We want to find the pressure at which SnAs (rock salt) has a linear thermal expansion coefficient at 300 K of 14.7 ×10⁻⁶/K, give or take 0.2 ×10⁻⁶/K. To do so, we run calculations with PBEsol in VASP 6.6.1. The calculations can only be carried out at a fixed set of settings, namely 0, 1, 2, 3 and 4 GPa.

The search opens at 0 GPa, with a result of 15.9 ×10⁻⁶/K. The first run already used a setting at one end of the available range, and its result came out too high. That leaves only settings on one side to try, so the next run uses 1 GPa. It gives 14.6 ×10⁻⁶/K. The value now falls within the accepted range around the target, so the search is complete after two runs.